This page tracks a search for the pressure that brings the maximum atomic spin moment of Fe2BiP (P-6m2) to 0.986 μB within 0.008 μB, with each run done in GPAW 26.7.0 at the PBE level. The settings open to us are 0, 2.5, 5 and 7.5 GPa, and no runs are possible in between.

A first run at 0 GPa comes out at 1.151 μB. Since the extreme setting we began with gave a value that was too high, the search could only proceed in one direction. Running 5 GPa next gave 1.007 μB. The direction is right but the step was too small. Going further to 7.5 GPa gives 0.983 μB. The result is within the tolerance, which completes the search after three runs. If we interpolate between the runs, the value would be exactly 0.986 μB at roughly 7.19 GPa.